The in-plane stress of ZnTe (wurtzite) depends on the biaxial strain in the (11-20) plane. We seek the setting that gives 0.59 GPa, within 0.10 GPa, using calculations with CHGNet 0.3.0 in the chgnet package. Calculations are available only at the following settings: -3, -1.5, +1.5 and +3 %.

The first run, at −1.5 %, gives −0.52 GPa. As the value found so far is too low and more stretching needs more tensile stress, the search continues with +3 %. The result at this setting is 1.34 GPa. From a linear estimate based on the last two runs, the target should be reached at about +1.2 %. The run at +1.5 %, the nearest possible setting, gives 0.66 GPa. This agrees with the target within the tolerance, and the search concludes.